### Ba3SrTa2O9 (P-3m1): setting the minimum direct gap by changing the biaxial strain in the (0001) plane

At which biaxial strain in the (0001) plane does the minimum direct gap of Ba3SrTa2O9 (P-3m1) reach 3.21 eV, within 0.01 eV? Calculations with LDA in GPAW answer this. Only the values -4.5, -3, -1.5 and 0 % can be sampled in the calculations.

At 0 %, the first run gives 3.50 eV. Run one used the outermost setting, and the value came out too high. The remaining settings are all on one side. The search moved to -1.5 %. This run gave 3.48 eV. The last change helped but fell short. At -3 %, further along, the result is 3.37 eV. From a straight line through the last two points, the target lies at about -5.2 %. The run at -4.5 % gives 3.21 eV. This result lies close enough to the target of 3.21 eV. The search stops after four runs.